**Dependence of the volume per atom of B2AsN (P-4m2) on biaxial strain in the (001) plane**

A target volume per atom of 9.448 Å³, with a tolerance of 0.030 Å³, is set for B2AsN (P-4m2). The required biaxial strain in the (001) plane is located by calculations with LDA in SIESTA. Calculations can be carried out at -2, -1, 0, +1 and +2 % and at no other settings.

The initial calculation is performed at 0 % and yields 9.301 Å³. Because stretching a crystal usually gives it more volume, and the value so far is too low, the search was moved to +2 %. A value of 9.587 Å³ was found.

A straight-line estimate through the last two points gives about +1.0 %. The nearest available setting is +1 %, and it yields 9.444 Å³. With this, 9.448 Å³ is reached within the tolerance, and no further setting is tried.

The runs are summarized in the following table in order of execution.

<table>
<tr><th>strain (%)</th><th>volume per atom (Å³)</th></tr>
<tr><td>0</td><td>9.301</td></tr>
<tr><td>2</td><td>9.587</td></tr>
<tr><td>1</td><td>9.444</td></tr>
</table>